# Finding the pressure at which Mg (hcp) reaches a target lattice parameter a

To find the pressure that gives Mg (hcp) a lattice parameter a of 3.148 Å (within 0.008 Å), I ran a series of PBE calculations in VASP 6.6.1. The set of settings is fixed at 0, 2, 4, 6 and 8 GPa, and runs outside that set are not possible.

I started at 6 GPa, which gives 3.073 Å.

Here it helps to recall that pressure usually shortens the lattice parameters. The value is currently too low, so the next run uses 2 GPa and gives 3.153 Å.

That is within tolerance of the target, so the search stops here.

Interpolated between the calculated points, the setting for exactly 3.148 Å is roughly 2.25 GPa.